For SrRuO3 (cubic perovskite), the pressure is varied until the maximum atomic spin moment equals 0.40 μB within 0.02 μB. Each run is an LDA calculation in GPAW. The geometries used here come from an earlier relaxation with PBEsol. Calculations can be carried out for 0, 2.5, 5 and 10 GPa only, and at no other setting.

Starting at 2.5 GPa, the calculation gives 0.37 μB. The value is too low, and the direction of change is not yet known. A second run at 0 GPa gives 0.46 μB. The results for the adjacent settings 0 GPa and 2.5 GPa enclose 0.40 μB, yet each lies outside the tolerance. The closest result belongs to 2.5 GPa and amounts to 0.37 μB. Joining the two results by a straight line gives an estimate of about 1.7 GPa for the target.